The search concerns 11 crystals of space group C2/m, and the goal is a formation energy of -1.938 eV/atom, within 0.050 eV/atom. With r2SCAN in VASP 6.6.1, the candidates are calculated one at a time.

Each candidate has a mean nearest-neighbour distance known from earlier calculations. These values appear in the following table.

| candidate | mean nearest-neighbour distance (Å) |
|---|---|
| ZrTi2N3 | 2.1445 |
| Au3BiSe4 | 2.6206 |
| Ta2W2Mo3 | 2.7468 |
| Hf2NbWC4 | 2.2349 |
| NiRuMo | 2.5688 |
| TiTa2NbC4 | 2.2020 |
| In2Co3Bi2 | 2.5433 |
| TaNb2W3 | 2.7522 |
| Cd3SeS2 | 2.7216 |
| Mg2ZnCdSe4 | 2.7178 |
| YSc2In2N5 | 2.2761 |

For crystals of space group C2/m, earlier results link a larger mean nearest-neighbour distance to a higher formation energy in most cases. The choice of the next candidate follows this rule. The first candidate is Ta2W2Mo3, whose formation energy comes out at -0.099 eV/atom. Since the value exceeds the target, the search moves to ZrTi2N3, whose mean nearest-neighbour distance of 2.1445 Å is smaller. Its result is -1.932 eV/atom. Here the target of -1.938 eV/atom is met, and the crystal in question has been found after two runs.